Finding the share of Al replaced by Ga at which AlCuO2 (P6_3/mmc) reaches a chosen lattice parameter c

Calculations with SevenNet-l3i5 in SevenNet 0.13.0 are used to find out which share of Al replaced by Ga brings the lattice parameter c of AlCuO2 (P6_3/mmc) to 11.444 Å, to within 0.007 Å. Only a fixed set of settings is available for the runs, namely 0, 25, 50, 75 and 100 %.

The search starts at 0 %, where the result is 11.401 Å. Since the first result was too low and it came from the setting at the very end of the range, the search had to move in the only direction left. This led to 50 %, which gave 11.474 Å.

A linear estimate from the last two runs gives about 29 %. The next run is therefore made at 25 %, the nearest available setting, and gives 11.443 Å. Since this lies within the tolerance, no further runs are needed.